Among crystals of space group I4_1md, one with the right volume per atom

To find which of 11 crystals of space group I4_1md reaches a volume per atom of 14.51 Å³, to within 0.40 Å³, the candidates go through PBEsol calculations in Quantum ESPRESSO 7.5 one at a time. The mean atomic mass of every candidate is already known and listed below.

| candidate | mean atomic mass (u) |
|---|---|
| TaP | 106 |
| RuSiO4 | 32 |
| LaAgSeO | 85 |
| GaIrO4 | 54 |
| TaN | 97 |
| BaInP | 94 |
| InIrO4 | 62 |
| RuWO4 | 58 |
| WP | 107 |
| WMoN | 98 |
| TaAs | 128 |

Within crystals of space group I4_1md, earlier results link a higher mean atomic mass to a larger volume per atom in most cases. That link steers the choice. First up is TaN, which gives 10.63 Å³. The result lies below the target. We move to a crystal with a higher mean atomic mass, WP (107 u), and get 14.28 Å³. The value lies within the tolerance, which makes this crystal the answer to the search.